For HfTiSiC (R3m), we want a mean nearest-neighbour distance of 2.331 Å (within 0.002 Å) and ask which biaxial strain in the (0001) plane gives it. Calculations with CHGNet 0.3.0 in the chgnet package were used to find out. The calculations could be done at 0, +1.5, +3 and +4.5 % only.

We started at 0 % and got 2.320 Å. So far the value is too low. We know that stretching a crystal usually moves its atoms apart, so the next step was +3 %, which gave 2.343 Å. Following a straight line through the two latest points, the target should be at roughly +1.4 %. At +1.5 %, the closest setting available, we get 2.331 Å. We stopped here, since this result is within the tolerance. In total the search took three runs.